The problem is to find which of 9 crystals of four elements has a formation energy of -1.20 eV/atom, within 0.04 eV/atom. The formation energy is calculated with PBE+D3(BJ) in VASP, for one candidate at a time. Earlier calculations provide the volume per atom for every candidate. These values are collected below.

```
candidate    structure  volume per atom (Å³)
In8Te2Se3S3       P3m1                 29.68
ZnAl2SnO6        P-3m1                 11.32
HfSn3Se4S4          Cm                 24.01
Sb4AsTe4Br          Cm                 30.28
Cr2SiGeTe6          R3                 26.42
AlCuBrN            R3m                 16.52
TiSb2H2O6        P-3m1                 14.56
WMoSeS3           P3m1                 17.92
CdHgSbF          P-6m2                 26.83
```

Since earlier results for crystals of four elements show that a larger volume per atom mostly accompanies a higher formation energy, we let the volume per atom guide the choice.

For HfSn3Se4S4, the first candidate, the formation energy is found to be -0.68 eV/atom. Since the value is too high, the next candidate should have a smaller volume per atom. We choose AlCuBrN (16.52 Å³), which gives 0.05 eV/atom. The result for AlCuBrN has moved away from the target, contrary to the rule of thumb. Evidently the volume per atom is not all that determines the outcome. The search continues. As the result is too high, we proceed to ZnAl2SnO6, whose volume per atom of 11.32 Å³ is smaller. The calculation gives -2.16 eV/atom. Assuming a straight-line relation between the last two results, we arrive at a volume per atom of about 13.58 Å³. Taking TiSb2H2O6, at 14.56 Å³ the nearest remaining, we find -1.22 eV/atom. The value is within the tolerance of the target, and this crystal is the one sought.